For ZnGeO3 (R3c), we search for the biaxial strain in the (0001) plane that gives a volume per atom of 9.254 Å³, with a tolerance of 0.020 Å³. The calculations use PET-MAD-S 1.6 in UPET 0.3.1. Calculations are limited to this set: -2, -1, 0, +1 and +2 %.

At −1 %, our first calculation gives 9.374 Å³.

We know that stretching a crystal usually gives it more volume. With the current value too high, that points towards −2 %, and the run there gives 9.256 Å³.

This is within the tolerance of the target, so the search stops here.